# Searching crystals of space group Amm2 for a given mean nearest-neighbour distance

The runs below search 12 crystals of space group Amm2 for one whose mean nearest-neighbour distance is 1.8273 Å, allowing 0.0200 Å either way. Each run covers one candidate and uses SevenNet-l3i5 in SevenNet. The search uses the mean atomic mass of each candidate, already known and given in this table.

| candidate | mean atomic mass (u) |
|---|---|
| Rh3OsB8 | 49 |
| CrMoTeO9 | 35 |
| ZnCdHg2S4 | 88 |
| Nb6PbO16 | 44 |
| LiAg3Pd2H4 | 55 |
| NaHf2BiO6 | 68 |
| BaTiO3 | 47 |
| CoWSi | 90 |
| GaIn3AsN3 | 66 |
| KHf2AlS5O | 60 |
| SrTi2SnO6 | 40 |
| RuWO5 | 52 |

The choice of candidates is guided by earlier results for crystals of space group Amm2. In these, a higher mean atomic mass has mostly come with a larger mean nearest-neighbour distance. First, ZnCdHg2S4 is calculated. Its mean nearest-neighbour distance is 2.4729 Å. To bring the result down, the search picks a crystal with a lower mean atomic mass: SrTi2SnO6 (40 u). It gives 1.9865 Å. Too high, so the next choice is CrMoTeO9, whose mean atomic mass is lower (35 u). The result is 1.8279 Å. This crystal fits the search, and no further candidates are needed.